**Finding a crystal with a given band gap among crystals of 5 elements**

A crystal with a band gap of 4.07 eV, within 0.20 eV, was sought among 15 crystals of 5 elements. The band gap was calculated for one candidate after another with LDA in GPAW 26.7.0.

Listed below is the volume per atom of each candidate, taken from earlier calculations.

```
candidate               volume per atom (Å³)
Zn8Cd2Te3Se4S3 (Pm)                    22.99
Ta2W2Mo2As5P (Cm)                      15.70
BaSrZrSnO6 (Pmmm)                      13.57
Zn8Cd2Te5Se4S (Pm)                     24.77
LaTiAlGeO6 (F-43m)                     10.73
NaSrLiGeS4 (I-4)                       20.89
AgAuHgSiS4 (I-4)                       21.04
Ba2CaZr4PbO12 (I4/mmm)                 13.85
BaSrZnMoO6 (R-3m)                      12.28
Ba4Sc2TaNbO12 (I4/mmm)                 13.42
Al2In4B2Sb3As5 (Pm)                    24.00
Al2In4B2Sb7As (Amm2)                   26.69
TaWMoAsP2 (Cm)                         14.91
TaNbWAsP2 (Cm)                         15.32
MgSc2ZnAl2O8 (Imm2)                    10.31
```

Among crystals of 5 elements, earlier results indicate that the band gap is mostly smaller where the volume per atom is larger. This served as a guide in the search.

The search was started with LaTiAlGeO6, which gave 2.59 eV.

Too low a result was obtained, and the next candidate, MgSc2ZnAl2O8, was picked for its smaller volume per atom of 10.31 Å³. Its result is 3.97 eV.

This crystal is therefore the one that was looked for, and the search was ended there.